# Search over biaxial strain in the (0001) plane for a chosen Young's modulus of NaInSe2 (R-3m)

This search sought the biaxial strain in the (0001) plane giving NaInSe2 (R-3m) a Young's modulus of 67 GPa, within 1 GPa. All runs used PBEsol with Quantum ESPRESSO. Runs were possible only at -3.6, -2.4, -1.2 and 0 %.

Run 1 was made at 0 % and gave 63 GPa.

Since the opening run sat at the edge of the available settings and came out too low, only one direction was left to search. -1.2 % followed and returned 67 GPa.

This was within the tolerance, and the search for 67 GPa ended after two runs.